The task: find the biaxial strain in the (001) plane at which SrZrO3 (Cmcm) has a volume per atom of 13.63 Å³, within 0.02 Å³. We use PBEsol in VASP 6.6.1 for each run. Keep the available settings in mind. They are -2.25, -1.5, -0.75 and 0 %, and nothing in between.

At 0 %, the first run gives 13.75 Å³. With the value too high, we look to what we know: stretching a crystal usually gives it more volume. This points to -1.5 %, which gives 13.51 Å³. Draw a straight line through the last two results. It hits the target near -0.75 %. We run at -0.75 %, the closest setting we have, and get 13.63 Å³. This is close enough to the target of 13.63 Å³, and we stop after three runs.

Here are all the runs from above, in the order in which they were done.

| strain (%) | volume per atom (Å³) |
|---|---|
| 0 | 13.75 |
| -1.5 | 13.51 |
| -0.75 | 13.63 |